Choice of share of Mg replaced by Hf for a target entropy at 298 K in MgB2 (P6/mmm)

For MgB2 (P6/mmm) I look for the share of Mg replaced by Hf that brings the entropy at 298 K to 12.6 J/(K·mol of atoms) within 0.2 J/(K·mol of atoms). The runs are PET-OMAD-S calculations done in UPET. Calculations can be done at 0, 33.3, 66.7 and 100 % and at no other settings.

Beginning with 0 %, I get 11.2 J/(K·mol of atoms). I began at an extreme setting, and the value came out too low. That leaves the settings on a single side, and of these I take 66.7 % next. The result is 13.7 J/(K·mol of atoms). A linear estimate from the last two runs puts the target near 37 %. I run at 33.3 %, the closest available setting, and get 12.6 J/(K·mol of atoms). This result lies close enough to 12.6 J/(K·mol of atoms), and the search ends after three runs.